**Screening crystals of four elements for a target effective electron mass**

Which of 11 crystals of four elements has an effective electron mass of 0.38 mₑ, within 0.03 mₑ? We calculate the effective electron mass for one candidate at a time with PBE in Quantum ESPRESSO. The table lists the minimum direct gap of each candidate from earlier calculations.

```
candidate,minimum direct gap (eV)
La4Se3S2O2 (Amm2),0.965
CaSn2PbO6 (Amm2),2.233
SrMgFeH6 (F-43m),1.542
Cs6IClO2 (P-6m2),1.717
Zn2Be2SeS3 (P3m1),2.062
Cs2TaNbO6 (P4/mmm),1.397
LaScAl2O6 (I-42m),3.085
YScInN3 (P3m1),2.064
Zn4SiSnO8 (F-43m),1.296
Mg2ScNbO6 (P4/mmm),1.689
AlGaSbP (I2_12_12_1),0.422
```

Among crystals of four elements, a larger minimum direct gap mostly goes with a larger effective electron mass. Earlier results show this, and the search uses it.

The first candidate is Mg2ScNbO6. Its effective electron mass comes out as 0.30 mₑ.

The result is below the target. Next is Cs6IClO2, whose minimum direct gap is larger, at 1.717 eV. It gives 0.37 mₑ.

This is the crystal the search looked for.